This search covers 11 crystals that contain aluminium. It seeks a Young's modulus of 61 GPa (tolerance 10 GPa) and calculates it with PET-MAD-S 1.6+D3(BJ) in UPET 0.3.1 for one candidate at a time.

Candidates and their volume per atom, known from earlier calculations:

```
candidate,structure,volume per atom (Å³)
Al5InAs2P4,Cm,21.8
Al4GaAs5,Imm2,22.6
Al2SbAs,P-4m2,25.7
Y2Sc3Al2N7,R3m,11.2
Al5AsN4,I-4,12.2
Al2GaBN4,I-42m,9.2
Al3GaIn2N6,P31c,12.1
YAl6GaIn4N12,P1,12.5
Al2SiO5,C2/c,8.4
Al2GaIn9Te3Se9,P31m,29.4
YAl2Ga4InN8,Pm,12.3
```

The choice is guided by earlier results for crystals that contain aluminium: where the volume per atom is larger, the Young's modulus is mostly lower. First: Al5InAs2P4, with a Young's modulus of 106 GPa. Too high, so next is Al2SbAs, with its larger volume per atom (25.7 Å³). It comes out at 85 GPa. Joining the last two results by a straight line points to a volume per atom of about 30.2 Å³. Among the rest, Al2GaIn9Te3Se9, at 29.4 Å³, is closest. Its result is 40 GPa. Outcome: no match. The results and the search rule set a window for volume per atom from 25.7 Å³ to 29.4 Å³. No untried candidate lies in the window. The closest result was 40 GPa, for Al2GaIn9Te3Se9.